Which of 12 crystals of space group P1 that contain oxygen has a Young's modulus of 210 GPa, within 5 GPa? We calculate the Young's modulus one candidate at a time with MACE-MPA-0 in MACE 0.3.16.

Earlier calculations give the volume per atom of each candidate, listed below.

| candidate | volume per atom (Å³) |
|---|---|
| K8TiPbO8 | 20.75 |
| La8SeS7O4 | 22.98 |
| HfTiV2O8 | 10.98 |
| MgZnCd2O4 | 14.45 |
| TiGe3N4O2 | 14.71 |
| Al5InWO12 | 9.98 |
| AlInP6O18 | 13.07 |
| Mg3ZnCd2O6 | 13.71 |
| ScInSiSnO7 | 13.48 |
| Si3GeC2S2O2 | 16.63 |
| TaSbO5 | 14.23 |
| GaInSiGeO7 | 11.91 |

For crystals of space group P1 that contain oxygen, earlier calculations suggest that the volume per atom and the Young's modulus tend to move in opposite directions: a larger volume per atom mostly means a lower Young's modulus. That guides which candidate to try.

Our first calculation is for AlInP6O18 and gives 107 GPa. That is too low, so a crystal with a smaller volume per atom is next: Al5InWO12, whose volume per atom is 9.98 Å³. It gives 210 GPa. That matches the target of 210 GPa, and the search ends after two runs.